Selecting from crystals of space group P-3m1 by longitudinal speed of sound

The target is a longitudinal speed of sound of 4.612 km/s within 0.100 km/s. Candidates are 12 crystals of space group P-3m1, calculated successively with PBEsol in VASP 6.6.1. From earlier calculations, the candidates have the following volumes per atom:

| candidate | volume per atom (Å³) |
|---|---|
| Ca2MgO3 | 12.16 |
| CdAg2Au | 17.41 |
| Ti3Ru2Os | 14.19 |
| Ta2Mo | 16.80 |
| HfNb2CN2 | 10.98 |
| NiCu2Ag | 12.56 |
| Cd6SeS5 | 20.21 |
| Zr2PC | 15.30 |
| Y3Zn2Tl | 23.40 |
| SnPb2Se3 | 27.56 |
| MgZn2Au3 | 15.98 |
| SrGa2H2 | 15.04 |

Among crystals of space group P-3m1, a larger volume per atom has mostly gone with a lower longitudinal speed of sound in earlier results, and this guides the search.

Y3Zn2Tl is tried first, with a longitudinal speed of sound of 4.004 km/s. To raise the result, the next candidate has a smaller volume per atom: Cd6SeS5 at 20.21 Å³, yielding 4.566 km/s. This is the crystal sought, found after two runs.